The task is to bring the transverse strain of Si3N4 (I-43d) to 0.6 %, within 0.1 %, by changing the strain along [001] under uniaxial stress. Each run is a MACE-MPA-0 calculation in MACE. The choice is limited to -3, -1.5, +1.5 and +3 %. A run at a setting in between is not possible.

At −3 %, the first run gives 1.0 %. From physics we know that a crystal that is stretched in one direction usually shrinks across it. The current value is too high, so we move to −1.5 %. The result is 0.5 %. This meets the target. The search is over after two runs. Between the runs, the exact value 0.6 % lies at about −1.80 %.